### Search among crystals that contain lithium for a crystal with a set mean nearest-neighbour distance

The question addressed is which of 12 crystals that contain lithium has a mean nearest-neighbour distance of 2.05 Å, within 0.03 Å. The mean nearest-neighbour distance is calculated one candidate at a time with MACE-MPA-0+D3(BJ) in MACE. Known values of the mean atomic mass are available for every candidate, as listed here.

| candidate | mean atomic mass (u) |
|---|---|
| KLiNb2O6 (R3) | 32.78 |
| LiAlCd2Te4 (I-42m) | 96.14 |
| Li2TaSbO6 (R-3) | 41.26 |
| Li4TaNb3O12 (R3) | 33.97 |
| LiTaO3 (R-3c) | 47.18 |
| Li2TaVO6 (R-3) | 34.18 |
| Li2AgCl3 (Immm) | 38.02 |
| Li2TiTeO6 (R3) | 28.53 |
| LiBrO3 (R3m) | 26.97 |
| Li2TaVO6 (R3) | 34.18 |
| LiGaO2 (Pna2_1) | 27.17 |
| LiScO2 (P4_12_12) | 20.97 |

In choosing candidates, use is made of earlier results for crystals that contain lithium, in which a larger mean nearest-neighbour distance was mostly found where the mean atomic mass was higher.

A first calculation was made for Li2TaSbO6, giving 1.96 Å. The value is too low. The search moves to a higher mean atomic mass. For LiTaO3, with 47.18 u, the result is 1.97 Å. According to a straight line through the last two results, a mean atomic mass of about 94.54 u is needed. The nearest remaining candidate, LiAlCd2Te4 (96.14 u), gave 2.69 Å. At this stage the search is considered complete, with no crystal found. The results so far, read together with the search rule, point to a mean atomic mass between 47.18 u and 96.14 u. No untried candidate is located in that range. Of all the results, the one for LiTaO3 came closest, at 1.97 Å. The total effort amounted to three runs.